Finding the biaxial strain in its plane that gives GeSe (single layer) a target electron affinity

At what biaxial strain in its plane does the electron affinity of GeSe (single layer) come to 3.500 eV, within 0.007 eV? To find out, we ran PW91 calculations in GPAW at several settings. Because runs can only be done at -0.8, 0, +0.8 and +1.6 %, the question has to be settled at one of these settings.

At 0 %, the first calculation yields 3.441 eV. That is below the target. To see which way the value moves, we also ran at -0.8 % and obtained 3.416 eV. The linear estimate from the last two runs is about +1.89 %. The closest setting we can use is +1.6 %, which yields 3.562 eV. From a straight line through the previous two points, the target should lie at roughly +0.58 %. Running at the nearest setting, +0.8 %, gives 3.504 eV. This meets the tolerance, and the search is finished.